The search ran over 8 crystals that contain indium, looking for a minimum direct gap of 1.5 eV within 0.1 eV. Candidates were calculated one after another with LAK in VASP. We did not relax the structures in these runs. That had been done beforehand with PBE. The table below gave the mean atomic mass of each candidate, known before the search started.

```
candidate,mean atomic mass (u)
AlGa2InSb4 (Pmm2),96.0
In2Te3 (Imm2),122.5
AlGaIn2As4 (Fmm2),78.3
AlGa2InAs4 (R3m),72.6
In2O3 (Ia-3),55.5
AlGaInP3 (P3m1),50.7
MgZnIn4O8 (F-43m),48.4
InAgSeS (I2_12_12_1),83.4
```

The choice was guided by earlier results for crystals that contain indium, where those with a higher mean atomic mass mostly had a smaller minimum direct gap.

We started with AlGa2InSb4, which gave 0.3 eV. Since the result was below the target, we moved to a lower mean atomic mass and took MgZnIn4O8 (48.4 u), which gave 2.3 eV. We drew a straight line through the last two points, which hit the target at a mean atomic mass of about 67.4 u. The closest remaining candidate was AlGa2InAs4 (72.6 u), and it came out at 0.8 eV. From the last two results, a straight line gave about 61.3 u as the mean atomic mass to aim for. Among the remaining crystals In2O3 was closest, at 55.5 u, and it gave 1.7 eV. Here is how this one ended. We were aiming for 1.5 eV, and by then the results and the search rule had narrowed the mean atomic mass to the range from 55.5 u to 72.6 u. None of the candidates still untried fell inside it, so the search stopped. The closest value came from In2O3, with 1.7 eV.